**Target density for Ta2O5 (Cmmm): search over the biaxial strain in the (001) plane**

Calculations with LDA in SIESTA are used to find at which biaxial strain in the (001) plane the density of Ta2O5 (Cmmm) comes to 7.836 g/cm³, within 0.030 g/cm³. Calculations can be done at -3.6, -2.4, -1.2 and 0 % only.

First run: -3.6 %, giving 8.374 g/cm³.

The current result is too high. It is known that stretching a crystal usually lowers its density. This points to -1.2 %, which gives 7.995 g/cm³.

A linear estimate from the last two runs puts the target near -0.2 %. We run at 0 %, the closest setting, and get 7.815 g/cm³.

That is close enough to 7.836 g/cm³. No further runs are needed.